Basal-plane product of resistivity and mean free path of Ag (hcp) as a function of pressure

Ag (hcp): the pressure that gives a basal-plane product of resistivity and mean free path of 7.939 ×10⁻¹⁶ Ω m² within 0.010 ×10⁻¹⁶ Ω m² is sought. Each run uses PBEsol in VASP. Runs are possible only at 0, 1.5, 3 and 4.5 GPa.

Run 1: 3 GPa, result 7.781 ×10⁻¹⁶ Ω m².
Result too low, direction unknown. At 0 GPa: 7.937 ×10⁻¹⁶ Ω m².
This is within tolerance of the target, so the search ends.